### Searching elemental crystals for a chosen density of states near the Fermi level

We ask which of 11 elemental crystals has a density of states near the Fermi level of 0.270 states/eV per atom, within 0.020 states/eV per atom. The density of states near the Fermi level is calculated with r2SCAN+D3(BJ) in VASP, one candidate at a time.

Earlier calculations give the mean nearest-neighbour distance of each candidate, as listed in the following table.

```
candidate,mean nearest-neighbour distance (Å)
Bi (Pm-3m),3.235
Ag (bcc),2.806
Bi (bcc),3.402
Sb (bcc),3.242
Cd (hcp),2.973
Au (fcc),2.901
In (bcc),3.231
Ca (fcc),3.913
Al (hcp),2.804
Al (bcc),2.737
Be (hcp),2.195
```

Earlier results give a useful pointer here: among elemental crystals, those with a larger mean nearest-neighbour distance tend, in most cases, to have a higher density of states near the Fermi level as well.

For Bi (Pm-3m), the first candidate, the calculated density of states near the Fermi level is 0.523 states/eV per atom. Being above the target, this result leads us to Au, which has a smaller mean nearest-neighbour distance of 2.901 Å. The calculation returns 0.267 states/eV per atom. Since this result falls within the tolerance, this is the crystal that was sought, found after two runs.